The volume per atom of WS3 (ReO3 type) as a function of the biaxial strain in the (111) plane

The question is at which biaxial strain in the (111) plane the volume per atom of WS3 (ReO3 type) reaches 25.31 Å³, within 0.05 Å³. Calculations with optB88-vdW in VASP provide the answer. Only the settings -2.4, -1.2, 0, +1.2 and +2.4 % can be examined, as the runs are restricted to these values.

At 0 %, the initial run yields 25.79 Å³.
It is known that stretching a crystal usually gives it more volume. As the result so far was too high, the search continued with -2.4 %, yielding 25.30 Å³.
That result falls within the tolerance, which brought the search to an end.